### CuBSe2 (I-42d): dependence of the density on biaxial strain in the (100) plane

The aim is to find the biaxial strain in the (100) plane at which the density of CuBSe2 (I-42d) equals 5.83 g/cm³ to within 0.01 g/cm³. Calculations were performed with PBEsol in the unnamed code. Within this data set, the setting takes the values -4.5, -3, -1.5 and 0 % only.

Starting at -1.5 %, the calculation gives 5.92 g/cm³. Because stretching a crystal usually lowers its density and the present value is too high, setting 0 % was taken next. It gave 5.83 g/cm³. This value lies within the tolerance of the target, and the search stops here.